**Adjusting the share of Si replaced by C to reach a target Young's modulus in Si (diamond)**

In this example, the share of Si replaced by C is sought at which the Young's modulus of Si (diamond) reaches 150 GPa, within 8 GPa. The question is answered by calculations with PBEsol in VASP. For this question, the settings at which runs can be carried out are 0, 12.5, 50, 75 and 100 %, and no others.

A value of 173 GPa is found in the first run, which is made at 12.5 %. The result is too high, but with only one run it is not known which way the setting should be changed. A second run is therefore made at 75 %, and 607 GPa is obtained. Since the last step went the wrong way, a setting on the other side is tried next: 0 %. This gives 152 GPa. The difference from the target, 150 GPa, is now within the tolerance, so the search can be ended.